### Search for a target ionisation energy among films that contain silicon

We sought the crystal among 13 films that contain silicon whose ionisation energy is 4.2 eV, within 0.2 eV. The ionisation energy was calculated for one candidate at a time with PBEsol in VASP. Earlier calculations provide the mean nearest-neighbour distance for every candidate. These values are given in the following table.

```
candidate          crystal structure                    film  mean nearest-neighbour distance (Å)
Si4GeC3(010)                      Cm                   6.4 Å                               1.8947
TiNiSi(110)             half-Heusler                   7.8 Å                               2.3147
Si4SnC(100)                     Imm2                   3.6 Å                               2.0941
In2Si2O7(110)                   C2/m                  15.6 Å                               1.7256
NaAlSi(100)                   P4/nmm                   4.1 Å                               2.5928
Cd2Si2AsP3(11-20)                  –  8 Å, As at the surface                               2.2983
CaLi4MgSi2(11-20)                R3m                   9.0 Å                               2.6367
BeSiAs2(110)                   I-42d                  11.3 Å                               2.2583
SiGeO4(100)                  P-42_1m                   8.6 Å                               1.7702
SiGeSn2O8(010)                  Cmm2                   9.6 Å                               1.8378
ZrTiSi2Ge2(100)                   C2                   4.4 Å                               2.4901
MgSiO3(100)                     Pnma                   4.9 Å                               1.7680
SiC3(11-20)                      R3m                   5.6 Å                               1.5194
```

For films that contain silicon, earlier results indicate that the ionisation energy is mostly lower where the mean nearest-neighbour distance is larger. The choice of candidates follows this trend. The first calculation, for In2Si2O7(110), gave 7.3 eV. With the result above the target, we turned to ZrTiSi2Ge2(100), whose mean nearest-neighbour distance of 2.4901 Å is larger. It yielded 4.3 eV. It is therefore the crystal that was looked for. The search required two runs.